Goal: find the number of layers at which the electron affinity of GaTe (P6_3/mmc) is 4.033 eV, give or take 0.020 eV. The calculations are done with PBEsol+D3(BJ) in GPAW 26.7.0. We relaxed the structures with PBE+D3(BJ) first and then ran the calculations on them. The available settings are 1, 2, 3 and 4 layers, and no others can be run.

At 1 layer, the first calculation gives 3.593 eV. The first run already used the setting at one end of the range, and the result came out too low. That leaves only the settings on one side, so the next run uses 2 layers, which gives 3.871 eV. Right direction, but still short of the target. We continue to 3 layers and get 3.979 eV. That moved in the right direction, just not far enough. The next run is at 4 layers, with a result of 4.032 eV. This falls inside the tolerance, so the search is finished.